Out of 16 crystals of three elements, which one has an effective hole mass of 0.776 mₑ, to within 0.070 mₑ? I calculated the candidates one by one with rSCAN in GPAW 26.7.0.

Here is the minimum direct gap for each candidate, taken from earlier calculations:

```
candidate              minimum direct gap (eV)
CsLiSe (P4/nmm)                            2.8
Ga5InAs6 (P3m1)                            0.4
TiPtGe (half-Heusler)                      1.9
KYS2 (R-3m)                                3.4
Al3AsP2 (P3m1)                             2.9
Li7AgO4 (P-43m)                            3.0
KNbS3 (R3m)                                1.5
TiNiGe (half-Heusler)                      1.6
TiPdGe (half-Heusler)                      1.6
AgNO3 (R3m)                                2.7
YAlN2 (P3m1)                               3.0
ScTaO4 (P-4m2)                             3.4
ScNiSb (half-Heusler)                      1.4
GaB5As6 (Pmm2)                             0.7
YAlAs2 (P3m1)                              1.7
HfRhP (half-Heusler)                       1.2
```

Among crystals of three elements, the earlier results show a trend: a larger minimum direct gap mostly comes with a larger effective hole mass. This tells us where to look. Starting with Li7AgO4, the calculated effective hole mass is 1.849 mₑ. Too high, so the next choice is KNbS3, whose minimum direct gap is smaller at 1.5 eV. The result is 0.655 mₑ. The linear estimate from the last two results is a minimum direct gap of roughly 1.7 eV. YAlAs2, with 1.7 eV, is the closest of those left, and its result is 1.250 mₑ. The value is above the target. A crystal with a smaller minimum direct gap is needed, so I took TiNiGe (minimum direct gap of 1.6 eV), and it gives 0.811 mₑ. This crystal matches the target within tolerance, which ends the search.